Using PBE in CP2K, we look for a crystal with a band gap of 2.81 eV, within 0.08 eV, among 9 crystals that contain lithium. The candidates are calculated one by one.

For each candidate, the formation energy is known from earlier calculations, as shown in the table.

| candidate | structure | formation energy (eV/atom) |
|---|---|---|
| Rb2LiAu3 | P-3m1 | -0.31 |
| Li2O3 | C2/m | -0.93 |
| LiNbS3 | R-3c | -0.91 |
| Li6BiSb | R-3m | -0.60 |
| Li3InMo2As2O14 | P-1 | -1.68 |
| Li2PbO3 | C2/c | -1.42 |
| Li2AlInSe4 | I-4 | -1.00 |
| LiIn2Ge | Heusler | -0.04 |
| Li9Pb4 | P6_3/mmc | -0.30 |

For crystals that contain lithium, a higher formation energy mostly goes with a smaller band gap, according to earlier results. This helps us decide which candidate to try.

The first candidate is LiIn2Ge, and its band gap comes out as 0.00 eV. Too low. Next is Li2PbO3, whose formation energy is lower, at -1.42 eV/atom. Its result is 0.91 eV. The result is below the target. We therefore pick a crystal with a lower formation energy, Li3InMo2As2O14 (-1.68 eV/atom), and get 2.75 eV. The result is within the tolerance, and this crystal is the one the search was after.